The question is which of 14 crystals that contain indium reaches a Debye temperature of 314.97 K, give or take 20.00 K. Each candidate gets its own PET-OMat-S calculation in UPET. Here's the mean atomic mass of each candidate, which we already know:

```
candidate          mean atomic mass (u)
Li3In (Fm-3m)                     33.91
MnCrInCu (P4mm)                   71.33
Al5InP6 (P3m1)                    36.30
Ga3InAs2N2 (Fmm2)                 62.73
In6SbAsP4 (Pm)                    84.12
Y2Sc3In3N8 (Pmm2)                 48.07
InAg6Sn (Pmm2)                   110.09
In2Ni2Bi (P3m1)                  111.20
In2CuAuSn6 (C2)                  120.24
Sc2InN3 (Immm)                    41.13
AlGaInTe3 (C2/m)                  99.05
GaIn2SbN2 (Imm2)                  74.86
Ga2InSbN2 (Imm2)                  67.34
AlIn3SbN3 (Pm)                    66.90
```

For crystals that contain indium, a higher mean atomic mass has mostly gone with a lower Debye temperature in earlier results, so that's a useful guide here.

We start with MnCrInCu, and its Debye temperature comes out at 288.04 K.

Since the result is below the target, we pick Ga2InSbN2 with its lower mean atomic mass of 67.34 u. That gives 313.71 K.

So this is the crystal we were looking for.